Here I determine, with PBEsol calculations in Elk 10.4.9, the biaxial strain in the (110) plane at which TiN (rock salt) has a Fermi velocity of 7.513 ×10⁵ m/s within 0.030 ×10⁵ m/s. The crystal structures had been relaxed with LDA before these calculations. The available settings are -1.5, 0, +1.5 and +3 %, and I have no runs between them.

I start at -1.5 %, which gives 7.635 ×10⁵ m/s.

At the extreme setting used first, the computed value is too high. The remaining settings lie on a single side, and 0 % is taken next. It gives 7.524 ×10⁵ m/s. This falls within the tolerance, so I ended the search.